For SrTi2PbO6 (P4/mmm), we look for the biaxial strain in the (001) plane that brings the density to 6.489 g/cm³, allowing a tolerance of 0.008 g/cm³. Each run is a calculation with PBE in GPAW. The calculations are limited to a fixed set of settings, namely -1, -0.5, 0, +0.5 and +1 %, and no values in between are available.

The first run, at 0 %, gives 6.526 g/cm³. The value so far is too high. Since stretching a crystal usually lowers its density, the next setting should lie on the side this indicates, and so we take +0.5 %, which gives 6.485 g/cm³. This result is within the tolerance, so the search is finished. An interpolation between the runs places exactly 6.489 g/cm³ at roughly +0.451 %.